Aim of this series: the pressure giving FeBN2 (P-3m1) a volume per atom of 9.314 Å³ within 0.050 Å³, found from runs with rev-vdW-DF2 in VASP. We could run the calculations at 0, 2, 4 and 8 GPa, and at no other settings.

The first run, at 0 GPa, gave 9.723 Å³.

Since the value was too high and pressure lowers the volume per atom, the setting was moved to 2 GPa. That run gave 9.322 Å³.

That met the target within the tolerance. The search was closed after two runs.